## Setting the strain along [1-100] under uniaxial stress to reach a wanted volume per atom for SnC (P6_3mc)

In this exercise we ask at which strain along [1-100] under uniaxial stress the volume per atom of SnC (P6_3mc) reaches 15.78 Å³, within 0.01 Å³. We answer it with PBEsol calculations in GPAW. For this exercise, a calculation can be done at -2.4, -1.6, -0.8 and 0 %, but not in between or beyond these values.

As a starting point we take 0 %, which gives 15.85 Å³. With the result too high, we use a piece of physics: stretching a crystal usually gives it more volume. That puts the next setting at -1.6 %, and the calculation gives 15.71 Å³. A linear estimate from the last two runs puts the target at roughly -0.80 %. The nearest setting we can use is -0.8 %, which gives 15.78 Å³. This meets the target of 15.78 Å³ within the tolerance, which took three runs in all.